# Choosing pressure to set the band gap of Si3N4 (P6_3/m)

Question: what pressure gives Si3N4 (P6_3/m) a band gap of 4.16 eV, within 0.01 eV? The runs below use PBE+D3(BJ) as implemented in SIESTA 5.4.2. The settings I can compute are limited to 0, 3, 6 and 9 GPa.

Starting at 0 GPa, I get 4.12 eV. My first run used the setting at one end of the range, and its result came out too low. That leaves only settings on one side, so I ran 3 GPa next, which gives 4.16 eV. This meets the target within the tolerance, which ends the search after two runs.